My goal was a volume per atom of 9.47 Å³ for Al3GaO6 (R3), within 0.10 Å³, by adjusting the share of Al replaced by Sc. I did the calculations in VASP 6.6.1 at the PBEsol level. The settings available to me are 0, 33.3, 66.7 and 100 %, and nothing in between.

At 0 %, the first result was 8.84 Å³. The value from my first run was too low, and that run had used the last setting available in that direction. That left one side only, so I tried 66.7 % and got 10.20 Å³. A straight line through the last two runs reaches the target at about 31 %. The nearest setting I could use was 33.3 %, and it gave 9.48 Å³. Close enough to the target, so I stopped here.

Listed in the order I made them, these are all the runs mentioned above.

| share replaced (%) | volume per atom (Å³) |
|---|---|
| 0 | 8.84 |
| 66.7 | 10.20 |
| 33.3 | 9.48 |